We searched among 11 crystals of four elements for one with a band gap of 3.7 eV, within 0.1 eV, calculating the band gap of one candidate at a time with PBE+D3(BJ) in GPAW 26.7.0. All crystal structures had been relaxed beforehand with LDA. The table below listed the candidates with their mean atomic mass, which was known before the search began.

| candidate | structure | mean atomic mass (u) |
|---|---|---|
| AlInAsP | R3m | 62 |
| AlCu2BSe4 | I-4 | 60 |
| MgZnAl4O8 | F-43m | 23 |
| GaInAsN | P3m1 | 68 |
| Zn2SiGeN4 | P2_1 | 36 |
| In6SbAs3N2 | P3m1 | 89 |
| Mg2SiGeN4 | P2_1 | 26 |
| NaLaSn2O6 | Pmm2 | 50 |
| GaInSbAs | R3m | 95 |
| Cs2LiBiCl6 | P4/mmm | 69 |
| Zn4TeSe2S | Amm2 | 72 |

For crystals of four elements, earlier results indicated that a higher mean atomic mass mostly went with a smaller band gap. We used this to choose among the candidates.

We began with Zn2SiGeN4 and obtained 2.9 eV.

The value lay below the target, so the search moved to a lower mean atomic mass. For MgZnAl4O8, with 23 u, the calculation gave 4.8 eV.

From the last two results, a linear estimate gave a mean atomic mass of about 31 u. Of those not yet calculated, Mg2SiGeN4 was nearest at 26 u. It gave 3.7 eV.

The value was close enough to 3.7 eV, and the search stopped with this crystal.